This entry tracks a search for the share of Si replaced by Sn that brings the mean nearest-neighbour distance of Si (P6_3/mmc) to 2.4051 Å, within 0.0200 Å, using PET-OMAD-S calculations in UPET 0.3.1. Bear in mind that we can only look at 0, 25, 50, 75 and 100 %, since those are the settings for which runs can be done here.

The search begins at 0 %, which gives 2.3475 Å. The first run sat at one end of the available settings and its value came out too low. That leaves only the settings on one side, so the next run uses 50 %, which gives 2.5909 Å.

With the target bracketed by 0 % and 50 %, the next setting is 25 %, between them. The result is 2.4176 Å. That is close enough to the target of 2.4051 Å, and the search ends. By interpolation between the runs, the value would equal 2.4051 Å at roughly 20.5 %.

Each run discussed above appears in the table below, in the order it was performed.

```
share replaced (%)  mean nearest-neighbour distance (Å)
0                                                2.3475
50                                               2.5909
25                                               2.4176
```